**Matching a target band gap within crystals of space group I-4**

The task is to find, among 12 crystals of space group I-4, one with a band gap of 1.506 eV within 0.100 eV. Each candidate is calculated in turn with HSE06 in VASP 6.6.1. All structures come from an earlier relaxation with r2SCAN, a different method.

The mean atomic mass of each candidate is already known:

\begin{tabular}{lr}
\hline
candidate & mean atomic mass (u) \\
\hline
Si2Ge4SnPb & 84 \\
Zn4BeSe5 & 67 \\
KLaZrSnO6 & 48 \\
TiAlAgTe4 & 99 \\
AlTlAg2S4 & 72 \\
Ti2SiGeO8 & 27 \\
YAlIn2N4 & 50 \\
ScAlIn2N4 & 45 \\
Cu2HgGeTe4 & 114 \\
In2CdS4 & 67 \\
AlAgSiSe4 & 68 \\
Al4GaAs5 & 55 \\
\hline
\end{tabular}

Among crystals of space group I-4, a higher mean atomic mass has mostly gone with a smaller band gap in earlier results, so the search uses this as a guide. For KLaZrSnO6, the first candidate, the calculation gives 5.593 eV. To bring the value down, TiAlAgTe4 is taken next, since its mean atomic mass is higher (99 u). The result is 1.403 eV. The result lies below the target, so Si2Ge4SnPb, whose mean atomic mass is lower at 84 u, is tried. It gives 0.483 eV. The rule of thumb fails for Si2Ge4SnPb, whose result moved away from the target. Since mean atomic mass does not settle it alone, the search goes on. To bring the value up, Zn4BeSe5 is taken next, since its mean atomic mass is lower (67 u). The result is 2.887 eV. From the last two results, a linear estimate points to a mean atomic mass of about 77 u. Of the remaining crystals, AlTlAg2S4, at 72 u, is nearest. It gives 1.570 eV. Here the crystal meets the target of 1.506 eV, and no further candidates need checking.